The aim was to find the pressure at which the lattice parameter c of KLaZr2O6 (I-42m) reached 8.394 Å, within 0.003 Å. This was answered with PBE calculations in CP2K. Only the settings 0, 1.5, 3 and 4.5 GPa were available for the runs.

The run at 0 GPa came first and gave 8.452 Å.

The next setting, 1.5 GPa, was chosen on the side indicated by the fact that pressure usually shortens the lattice parameters, as the value so far was too high. It gave 8.433 Å.

A straight line through the last two runs reached the target at about 4.6 GPa. The nearest setting available, 4.5 GPa, gave 8.396 Å.

With this the target was reached within the tolerance. The search took three runs in total.